To find which of 10 crystals that contain silicon reaches an effective hole mass of 3.27 mₑ within 0.09 mₑ, we ran PBEsol calculations in CP2K, one candidate at a time. Structure relaxation had been done in advance, with r2SCAN.

From earlier calculations we had the following values of minimum direct gap for the candidates.

```
candidate   structure  minimum direct gap (eV)
ZrSiGe2O6        Amm2                     3.00
SiGe3O8          P2/m                     2.14
MgCdSiGeO6         R3                     3.25
ZrHfSi2O8          Cm                     4.45
ZrHf2SiO8        Cmmm                     2.52
TiSi2O6          C222                     4.17
Si2Ge3Sn           Cc                     0.45
SiSn3O8          P2/m                     1.27
Hf2SiSnO8       I-4m2                     3.55
Hf2SiGeO8        Imm2                     2.45
```

Among crystals that contain silicon, a larger minimum direct gap had mostly gone with a larger effective hole mass in earlier results, and we chose candidates accordingly. We started with MgCdSiGeO6, which gave 1.96 mₑ. This was too low, so a crystal with a larger minimum direct gap came next: TiSi2O6, whose minimum direct gap is 4.17 eV. It gave 2.01 mₑ. Since the result was too low, we chose ZrHfSi2O8, with a larger minimum direct gap (4.45 eV). Its result was 3.23 mₑ. This crystal met 3.27 mₑ, which ended the search after three runs.